The aim is to identify, among 12 crystals that contain manganese, a crystal with a Debye temperature of 439.6 K within 10.0 K, calculating the Debye temperature of one candidate after another with PET-OMat-S in UPET.

The candidates are listed below together with their known mean atomic mass.

| candidate | structure | mean atomic mass (u) |
|---|---|---|
| MnZnSn2O6 | R3 | 45 |
| VMnAs2 | P-3m1 | 64 |
| Mg2MnB6 | C2/m | 19 |
| MnPd4 | I4/mmm | 96 |
| MnCoNiPd | Pmmm | 70 |
| MnFe2Co | Imm2 | 56 |
| MnCoPt2 | P3m1 | 126 |
| Mn4P | Pm-3m | 50 |
| MnGaPtRu | F-43m | 105 |
| MnNi6Pd | P4/mmm | 64 |
| MnFeCo6 | Fm-3m | 58 |
| ScMn2S3 | Immm | 42 |

The choice is guided by earlier results for crystals that contain manganese, in which the Debye temperature mostly falls as the mean atomic mass rises.

The calculation for MnGaPtRu, the first candidate, yields a Debye temperature of 348.5 K.

Since the result lies below the target, the next candidate should have a lower mean atomic mass. The crystal MnPd4, with 96 u, gives 284.8 K.

The result for MnPd4 moved away from the target, against the rule of thumb, so the mean atomic mass is clearly not all that counts. The search continues nonetheless. As the result is too low, the search moves to a lower mean atomic mass and takes MnCoNiPd (70 u), which comes out at 411.2 K.

The value is too low, which points to a lower mean atomic mass. The next choice, VMnAs2 at 64 u, yields 383.4 K.

For VMnAs2 the result departed from the target against expectation, showing that the mean atomic mass is only part of the picture. The search carries on from here. To bring the result up, a crystal with a lower mean atomic mass is needed, and MnFe2Co, with a mean atomic mass of 56 u, gives 573.4 K.

To bring the result down, a crystal with a higher mean atomic mass is needed, and MnFeCo6, with a mean atomic mass of 58 u, gives 437.7 K.

The value is close enough to the target of 439.6 K, so the search ends with this crystal.